For HfTi3N4 (Cmmm) I wanted the biaxial strain in the (001) plane at which the volume per atom reaches 9.435 Å³, within 0.020 Å³. I searched for it with GFN1-xTB calculations in tblite. The available settings are -1, 0, +1 and +2 %. No runs are possible between or beyond these values.

The first run, at -1 %, gave 9.218 Å³. The value so far is too low. Since stretching a crystal usually gives it more volume, I moved to 0 %, which gave 9.330 Å³. A straight line through the last two runs reaches the target at about +0.9 %. The nearest setting available is +1 %, and it gave 9.449 Å³. Since this lies within the tolerance, no further runs were needed. The search took three runs in total.

All runs mentioned so far are listed below in the order in which they were run.

| strain (%) | volume per atom (Å³) |
|---|---|
| -1 | 9.218 |
| 0 | 9.330 |
| 1 | 9.449 |